Using SevenNet-l3i5 in SevenNet, I calculated the maximum zone-centre phonon frequency without LO shift for one candidate at a time, to find which of 13 crystals of space group P6_3/mmc reaches 276.70 cm⁻¹ within 20.00 cm⁻¹. As a starting point, here are the mean nearest-neighbour distances of the candidates from earlier calculations.

<table>
<tr><th>candidate</th><th>mean nearest-neighbour distance (Å)</th></tr>
<tr><td>GaInCd2O5</td><td>2.1047</td></tr>
<tr><td>K3Sb</td><td>3.5642</td></tr>
<tr><td>Na3Bi</td><td>3.2059</td></tr>
<tr><td>NaLiO2</td><td>1.9426</td></tr>
<tr><td>Ta2Al3Rh</td><td>2.6367</td></tr>
<tr><td>Ti3InN2</td><td>2.2445</td></tr>
<tr><td>NaLiS2</td><td>2.4955</td></tr>
<tr><td>AlCuO2</td><td>1.8917</td></tr>
<tr><td>AlAuO2</td><td>1.9922</td></tr>
<tr><td>Hf2SN2</td><td>2.2571</td></tr>
<tr><td>AlAgO2</td><td>1.9877</td></tr>
<tr><td>NaLiSe2</td><td>2.7183</td></tr>
<tr><td>MgScGe</td><td>2.7886</td></tr>
</table>

For crystals of space group P6_3/mmc, earlier results indicate that the maximum zone-centre phonon frequency without LO shift is mostly lower where the mean nearest-neighbour distance is larger. The choice of candidates followed this. The search began with AlAgO2, which gave 681.16 cm⁻¹. To bring the value down, the next crystal needed a larger mean nearest-neighbour distance. I took MgScGe, with 2.7886 Å, and the result was 273.53 cm⁻¹. The search can stop here, as this crystal matches the target value, 276.70 cm⁻¹.